## Screening crystals that contain vanadium for a set elastic constant C11

The task: find, among 12 crystals that contain vanadium, a crystal whose elastic constant C11 comes within 10.0 GPa of 123.6 GPa. UPET computes one candidate after the other with PET-OMat-S.

The table below shows the formation energy of every candidate, taken from earlier calculations.

| candidate | structure | formation energy (eV/atom) |
|---|---|---|
| ThV2H2 | P6/mmm | 0.0407 |
| V2CoNiSi2 | R3m | -0.4738 |
| VFe5Co4 | P4/mmm | -0.0612 |
| V2AgSb3 | P-4m2 | 0.0894 |
| VCo2Si | Heusler | -0.4344 |
| VAlC2 | R3m | 0.1427 |
| VFeNi3Pt3 | P-4m2 | -0.2720 |
| VCoSi4 | R-3m | -0.2785 |
| ZrTaNbVC4 | R3m | -0.6124 |
| TaNbV2CN3 | P4mm | -0.8596 |
| Ti3V3Si2Ge | P-62m | -0.5471 |
| VRuSb | half-Heusler | -0.2044 |

The search draws on a trend in earlier results for crystals that contain vanadium. Those with a higher formation energy mostly show a lower elastic constant C11. First up is V2CoNiSi2, yielding 308.5 GPa. Too high. We turn to ThV2H2, whose formation energy is higher at 0.0407 eV/atom, and obtain 126.7 GPa. With that, the search finds its crystal and ends.